At which thickness of a film with (11-20) faces does the surface energy of ZnSiN2 (R3m) come to 1.15 J/m², within 0.02 J/m²? This question is addressed by PET-OMAD-S calculations performed with UPET. The settings considered here are limited to 4.6, 6.2, 7.7 and 9.3 Å.

At 7.7 Å, the first run returns 1.21 J/m². As the result lies above the target and the direction of change is not yet known, a second calculation is carried out at 4.6 Å. It gives 1.48 J/m².

The direction of the last step was incorrect. Reversing to 9.3 Å gives 1.15 J/m². With 1.15 J/m² at 9.3 Å, the target is met after three runs.